# Searching films with (10-10) faces for a wanted ionisation energy

From 12 films with (10-10) faces, find one with an ionisation energy of 6.033 eV, to within 0.090 eV. Candidates are calculated singly with WC in SIESTA. Given data: the band gap of every candidate, taken from earlier calculations.

| candidate | crystal structure | film | band gap (eV) |
|---|---|---|---|
| MgZn3O4(10-10) | – | 11 Å, Mg at the surface | 1.4 |
| CdS(10-10) | P6_3mc | 10.9 Å | 1.3 |
| Na2LiF3(10-10) | P-3m1 | 5.5 Å | 5.9 |
| CdSn2Te3(10-10) | P-3m1 | 11.6 Å | 0.3 |
| Cd3TeSe2(10-10) | – | 11 Å, Te at the surface | 0.8 |
| CdSe(10-10) | – | 11 Å, Se at the surface | 1.2 |
| Cd3Se2S(10-10) | – | 11 Å, S at the surface | 1.4 |
| ZnSnF6(10-10) | R-3 | 7.6 Å | 1.7 |
| Zn3CdO4(10-10) | – | 11 Å, Cd at the surface | 0.6 |
| ZnO(10-10) | – | 11 Å, Zn at the surface | 1.1 |
| HgS(10-10) | wurtzite | 7.2 Å | 1.0 |
| ZnS(10-10) | wurtzite | 9.8 Å | 2.6 |

Guide for the choice: in earlier results for films with (10-10) faces, the ionisation energy is mostly higher where the band gap is larger. The search begins with CdSn2Te3(10-10), which gives 4.643 eV. That is too low, so a crystal with a larger band gap comes next: ZnS(10-10), with a band gap of 2.6 eV. It gives 5.983 eV. That matches the target of 6.033 eV, and the search stops after two runs.